Which of 12 crystals that contain silver has a formation energy of -0.788 eV/atom, within 0.040 eV/atom? We calculated the formation energy for one candidate at a time with PBE in GPAW.

For each candidate, the volume per atom from earlier calculations is as follows:

| candidate | structure | volume per atom (Å³) |
|---|---|---|
| Ag2Bi | P6/mmm | 22.8 |
| KAgO | I4/mmm | 23.0 |
| Ag3BiSe3 | R3c | 25.7 |
| GaAgSeS | I2_12_12_1 | 24.0 |
| CoAgAs4 | R-3m | 18.6 |
| InAg6Sn | P4/mmm | 19.2 |
| In2Ag8AuSb | Amm2 | 19.5 |
| NiCuAg4Sn2 | Pm | 17.5 |
| Ag3AuCl4 | P-43m | 27.7 |
| NaAgBrCl | R3m | 24.4 |
| MnAg2Si | Heusler | 16.3 |
| AgMo3 | P4/mmm | 16.3 |

Among earlier results for crystals that contain silver, those with a larger volume per atom mostly have a lower formation energy, which guides the choice here.

1. The search starts with NaAgBrCl, giving -1.077 eV/atom.
2. Too low. A smaller volume per atom should help, so KAgO (23.0 Å³) comes next, giving -0.809 eV/atom.

This is the crystal sought, so the search ends here.